Question: which biaxial strain in the (110) plane gives RuWMoO9 (P4mm) a density of 5.127 g/cm³, to within 0.009 g/cm³? Runs with UPET 0.3.1 at the PET-OMat-S level settle it. Runs are available only at -1, 0, +1 and +2 %.

At 0 %, the starting value is 5.252 g/cm³. The current value is too high. Stretching a crystal usually lowers its density, so +1 % is the next choice, and it gives 5.192 g/cm³. A straight line through the last two runs reaches the target near +2.1 %. The nearest available setting, +2 %, gives 5.131 g/cm³. This lies close enough to the target of 5.127 g/cm³, and the search is complete after three runs.